### Search of crystals that contain aluminium by effective hole mass

We look for a crystal with an effective hole mass of 0.297 mₑ, allowing 0.030 mₑ. There are 10 candidates, all crystals that contain aluminium. The calculations use r2SCAN in the unnamed code, one candidate at a time.

Each candidate has a known minimum direct gap from earlier calculations. See the table.

| candidate | structure | minimum direct gap (eV) |
|---|---|---|
| AlGa7N8 | Cm | 2.640 |
| Sc3Al2N5 | I4/mmm | 0.710 |
| AlCdNO | Pmc2_1 | 1.927 |
| YAl2BiO6 | R32 | 3.210 |
| AlGaAsP | Cm | 2.050 |
| Al3Ga5As4P4 | Cm | 1.908 |
| Al2GaSb2As | Imm2 | 0.951 |
| Al4GaAsP4 | R3m | 2.271 |
| Al3In2AsP4 | R3m | 2.139 |
| Al7As6P | R3 | 2.369 |

The rule for crystals that contain aluminium is simple. A larger minimum direct gap mostly comes with a larger effective hole mass. So minimum direct gap guides the search.

The calculation for Al3Ga5As4P4 comes first. It gives an effective hole mass of 0.220 mₑ.

This is too low, so we need a larger minimum direct gap. AlGaAsP has 2.050 eV. Its result is 0.255 mₑ.

The result is below the target. We pick a crystal with a larger minimum direct gap. This is Al3In2AsP4, at 2.139 eV. It gives 0.289 mₑ.

This crystal fits. The search stops here.